**Biaxial strain in the (001) plane needed to reach a target band gap for SiGe5N8 (I-4)**

Sought here is the biaxial strain in the (001) plane that gives SiGe5N8 (I-4) a band gap of 2.155 eV within 0.030 eV. The values come from PBE in SIESTA 5.4.2. Sampling is restricted to -2, -1, 0, +1 and +2 %, with nothing in between.

The search begins at 0 %, with a result of 2.015 eV. With the value below target and no direction yet known, a run at +2 % follows and yields 1.730 eV. A straight line through the last two runs reaches the target at about -1.0 %. The nearest available setting, -1 %, gives 2.136 eV. That meets the target of 2.155 eV: -1 %, with 2.136 eV, after three runs.